## Which of the crystals that contain magnesium has the band gap we want

Out of 16 crystals that contain magnesium, which one has a band gap of 1.31 eV, within 0.20 eV? We calculate band gap one candidate at a time with PBEsol in Quantum ESPRESSO.

From earlier calculations we already know the formation energy for every candidate. The table lists them.

| candidate | structure | formation energy (eV/atom) |
|---|---|---|
| Mg4ZrTiO8 | C2/m | -2.986 |
| Ca2MgO3 | P-3m1 | -2.905 |
| Li2Mg2CS | P4mm | -0.297 |
| MgZnCd2O4 | Pm | -1.525 |
| MgB | P6_3/mmc | 0.260 |
| LiMg2Ag3C4O12 | P1 | -1.508 |
| Mg2Hg3Te5 | Imm2 | -0.388 |
| Mg2GaAgSe4 | I-42m | -0.805 |
| Mg2Ge3 | C2/m | -0.022 |
| Mg2TeSe | P3m1 | -0.997 |
| MgZrAl2O6 | P4/mmm | -2.762 |
| Na2MgC2O6 | R-3 | -1.953 |
| CaLiMg3B3N6 | R-3m | -0.953 |
| Mg3ZnSe4 | C2/m | -1.032 |
| Mg5Ag | R32 | -0.064 |
| Mg3ZnSe4 | P3m1 | -1.063 |

In crystals that contain magnesium, the trend from earlier results is that the band gap is mostly smaller where the formation energy is higher. We'll let that guide the choice.

1. The first candidate is Mg3ZnSe4 (P3m1), which gives 1.87 eV.
2. Too high. Next is Mg2GaAgSe4, whose formation energy is higher at -0.805 eV/atom, and it gives 1.33 eV.

That's within the tolerance of the target, so we have found our crystal.